The task is to identify which of 12 crystals of space group P4/nmm has a density of 5.3 g/cm³ within 0.2 g/cm³. Candidates are calculated one after another with PBE, using VASP 6.6.1.

The mean atomic mass of each candidate is already known and is listed in the following table.

| candidate | mean atomic mass (u) |
|---|---|
| InCuO | 64.8 |
| Pr2B | 97.5 |
| Sr4Ta2O | 104.1 |
| Ti4RuC | 50.8 |
| GaN | 41.9 |
| WS | 108.0 |
| VH | 26.0 |
| P | 31.0 |
| GdRuAsO | 87.3 |
| AuPd2 | 136.6 |
| TaWSi4 | 79.5 |
| EuAgSeF | 89.4 |

The choice of the next candidate was guided by earlier results for crystals of space group P4/nmm, according to which the density mostly rises with the mean atomic mass.

1. The calculation for Ti4RuC, chosen as the first candidate, gives 5.9 g/cm³.
2. A crystal with a lower mean atomic mass is required because the result lies above the target. GaN, with a mean atomic mass of 41.9 u, is calculated next and gives 5.2 g/cm³.

This crystal is thus the one sought, and no further candidates were calculated. In total, two runs were made.